**Search over strain along [100] under uniaxial stress for the transverse strain of Al2Cu (I4/mmm)**

At which strain along [100] under uniaxial stress does Al2Cu (I4/mmm) have a transverse strain of 0.6 %? Tolerance 0.1 %. Runs use PBEsol in VASP. The available settings are -2, -1, +1 and +2 %. Nothing in between can be run.

First calculation at +2 % gives −0.5 %. Value too low at this point. A crystal that is stretched in one direction usually shrinks across it, so we try −1 % next. The run gives 0.3 %. From a straight line through the last two results: about −2.1 %. Nearest setting, −2 %, gives 0.6 %. That is within the tolerance. We stop here.